### Screening films with (100) faces for a chosen work function

I look among 11 films with (100) faces for one with a work function of 3.43 eV, to within 0.05 eV. Each candidate is calculated in turn with PBEsol in SIESTA 5.4.2.

The mean nearest-neighbour distance of every candidate is known from earlier calculations. I list them here.

```
candidate	crystal structure	film	mean nearest-neighbour distance (Å)
SrCdSi3(100)	I4mm	9.3 Å	2.628
Cu3Sn(100)	Pmmn	6.4 Å	2.596
BaSn(100)	Cmcm	10.7 Å	3.215
TiGaSb(100)	Fdd2	5.3 Å	2.625
NiPdGe2(100)	Pmn2_1	7.1 Å	2.380
RuAsN(100)	Pmn2_1	7.1 Å	1.955
ZrTiSiGe(100)	P2_1/m	9.7 Å	2.569
CrP(100)	–	8 Å, P at the surface	2.287
KNi2Se2(100)	I4/mmm	5.8 Å	2.470
TaWMo(100)	Fmm2	8.0 Å	2.608
SrZnAu5(100)	I-4m2	10.7 Å	2.783
```

For films with (100) faces, earlier results suggest that the work function is mostly smaller where the mean nearest-neighbour distance is larger. I pick candidates on that basis. Run 1 is BaSn(100), giving 1.54 eV. That is below the target. I move to a smaller mean nearest-neighbour distance and take ZrTiSiGe(100) (2.569 Å), which gives 3.75 eV. Drawing a straight line through the last two points, I expect the target near a mean nearest-neighbour distance of 2.663 Å. I take SrCdSi3(100) (2.628 Å) and get 3.41 eV. This is the crystal sought. Search finished after three runs.